Determination of the biaxial strain in the (001) plane at which TiSiN2O (Cc) attains a specified minimum direct gap

The question considered is which biaxial strain in the (001) plane brings the minimum direct gap of TiSiN2O (Cc) to 2.45 eV, with a tolerance of 0.01 eV. It is answered by PBEsol calculations in the unnamed plane-wave code. Results exist for the settings -1.2, 0, +1.2 and +2.4 % only. Intermediate settings were not computed.

The first run, at 0 %, gives 2.52 eV.
The value is higher than required. A second run, at +2.4 %, is needed to see which way it changes, and it gives 2.38 eV.
A linear estimate from the last two results places the target near +1.2 %. The closest setting, +1.2 %, gives 2.45 eV.
This is within the tolerance, and the search ends here.